This search asks which of 9 point defects in crystals that contain nitrogen reaches a substitution energy of 1.92 eV, with a tolerance of 0.20 eV. The calculations use SevenNet-l3i5 in SevenNet 0.13.0 and treat the candidates one by one. Earlier calculations have already provided the change in volume per atom for every candidate, as shown in the table below.

<table>
<tr><th>candidate</th><th>crystal structure</th><th>defect</th><th>change in volume (%)</th></tr>
<tr><td>GaN</td><td>wurtzite</td><td>S-doped, cell of 36 atoms</td><td>3.236</td></tr>
<tr><td>Si3N4</td><td>P6_3/m</td><td>C-doped, cell of 42 atoms</td><td>0.964</td></tr>
<tr><td>ScTiN2</td><td>P4/mmm</td><td>Al-doped, cell of 32 atoms</td><td>-1.532</td></tr>
<tr><td>Ti2AlN</td><td>P6_3/mmc</td><td>Se-doped, cell of 32 atoms</td><td>4.824</td></tr>
<tr><td>ZrN</td><td>rock salt</td><td>O-doped, cell of 54 atoms</td><td>-0.055</td></tr>
<tr><td>TaWN2</td><td>Pmm2</td><td>Bi-doped, cell of 24 atoms</td><td>2.362</td></tr>
<tr><td>ZrTiN2</td><td>P2/m</td><td>B-doped, cell of 32 atoms</td><td>1.038</td></tr>
<tr><td>Sc3Ta3Al2N2</td><td>Amm2</td><td>Ga-doped, cell of 30 atoms</td><td>-0.481</td></tr>
<tr><td>MgCN2</td><td>R-3m</td><td>As-doped, cell of 64 atoms</td><td>3.745</td></tr>
</table>

For point defects in crystals that contain nitrogen, earlier results suggest that a larger change in volume per atom usually goes together with a higher substitution energy. This gives us a useful hint about which candidate to try next. We begin with Al-doped ScTiN2, whose substitution energy comes out as 1.69 eV. Since the result is too low, the next candidate should have a larger change in volume per atom. Ga-doped Sc3Ta3Al2N2, at -0.481 %, gives -0.35 eV. For Ga-doped Sc3Ta3Al2N2 the rule of thumb fails, since the value moved away from the target. We keep in mind that the change in volume per atom is not all that counts and continue. Since the result is too low, the next candidate should have a larger change in volume per atom. B-doped ZrTiN2, at 1.038 %, gives 1.86 eV. So this is the crystal we were looking for, with a result close enough to 1.92 eV. The search took three runs.